Worked example: choosing from crystals that contain lithium by formation energy

Among 8 crystals that contain lithium, which one has a formation energy equal to -0.9166 eV/atom, to within 0.0900 eV/atom? We answer this by calculating the formation energy of candidates in turn, using PBE in VASP.

We begin with the mean nearest-neighbour distance of each candidate, known from previous calculations and set out below.

```
candidate	mean nearest-neighbour distance (Å)
LiZnN (half-Heusler)	2.13
LiO (P6_3/mmc)	1.81
NaLi3Ta2Nb2O12 (Cm)	1.91
NaLi3H4 (Pm-3m)	2.14
LiInO2 (P4/mmm)	2.03
BaLi2SnSe4 (P-42_1m)	2.67
LiScS2 (P-6m2)	2.52
LiNbO3 (R3m)	1.90
```

Earlier results for crystals that contain lithium show that those with a larger mean nearest-neighbour distance mostly have a higher formation energy. We use this to guide the choice.

Starting with NaLi3Ta2Nb2O12, the calculation gives -2.5229 eV/atom.

Since the value is too low, we choose LiScS2, with a larger mean nearest-neighbour distance of 2.52 Å, and obtain -1.6153 eV/atom.

The target has not been reached, and so the next choice is BaLi2SnSe4, with a larger mean nearest-neighbour distance (2.67 Å). This gives -0.9346 eV/atom.

The answer is BaLi2SnSe4, which gives -0.9346 eV/atom. This took three runs.